We searched for the biaxial strain in the (100) plane that brings the volume per atom of TaWMo2Si8 (Pmmm) to 13.798 Å³ within 0.020 Å³, using r2SCAN in VASP. No setting other than -0.75, 0, +0.75 and +1.5 % can be run.

First result: 13.666 Å³, at 0 %. The current value is too low. Stretching a crystal usually gives it more volume, so +0.75 % is the next choice, and it gives 13.798 Å³. That is within tolerance, so no further run is needed. The search took two runs.